**KLaO2 (R-3m): setting the volume per atom by means of the pressure**

To determine the pressure at which KLaO2 (R-3m) attains a volume per atom of 16.77 Å³, within 0.08 Å³, a series of AM05 calculations was carried out in VASP. Only the settings 0, 2.5, 5 and 7.5 GPa can be examined, as the runs are restricted to these values.

The search begins at 0 GPa, where the value is 18.43 Å³. Because pressure lowers the volume per atom, a result that is too high points to the side of the range where 2.5 GPa lies, and the run at that setting gave 17.79 Å³.

From the last two runs, a linear estimate puts the target at roughly 6.5 GPa. The closest setting that can be used is 7.5 GPa, where the value is 16.78 Å³. This is close enough to the target of 16.77 Å³, and the search ended after three runs.